Target longitudinal speed of sound: a search over crystals of space group Pm-3

Target: a longitudinal speed of sound of 6.3 km/s, within 0.1 km/s, among 11 crystals of space group Pm-3. Candidates are computed one by one using PBEsol in the unnamed plane-wave code.

Each candidate's mean nearest-neighbour distance, from earlier calculations:

```
candidate,mean nearest-neighbour distance (Å)
CuPtMo6,2.50
PtRhMo6,2.53
AgPtMo6,2.55
IrW7,2.57
V6AlSn,2.37
TaW7,2.60
Ta6AlNi,2.60
V6SiSn,2.34
Nb6CoRh,2.59
RhIrW6,2.55
V6SnSb,2.48
```

Earlier results show that, for crystals of space group Pm-3, the longitudinal speed of sound is mostly lower when the mean nearest-neighbour distance is larger. This guides which candidate comes next.

For TaW7, the first candidate, the result is 5.0 km/s. Below the target, hence V6AlSn next, whose mean nearest-neighbour distance of 2.37 Å is smaller. Result: 5.5 km/s. Too low. Next is V6SiSn, with the smaller mean nearest-neighbour distance of 2.34 Å, giving 6.3 km/s. This lies close enough to the target of 6.3 km/s, which makes this crystal the answer.